**Biaxial strain in the (0001) plane as a means of setting the volume per atom of ZrCu2P2 (P-3m1)**

This entry records the search for the biaxial strain in the (0001) plane at which the volume per atom of ZrCu2P2 (P-3m1) reaches 14.718 Å³, within 0.030 Å³. Each run is an LDA calculation performed in SIESTA 5.4.2. Calculations are available only at the following settings: -0.8, 0, +0.8 and +1.6 %.

Starting at -0.8 %, the value obtained is 14.629 Å³. So far the result is too low. It is known that stretching a crystal usually gives it more volume. The search therefore moves to +0.8 %, which yields 14.917 Å³. From the last two runs, a linear estimate puts the target at about -0.31 %. Of the settings available, 0 % lies closest, and there the result is 14.771 Å³. Although the target of 14.718 Å³ lies between the results for -0.8 % and 0 %, two adjacent settings, neither result is within the tolerance, and no further setting remains. Of the two, 0 % is closer, with 14.771 Å³. A linear estimate places the target at about -0.30 %.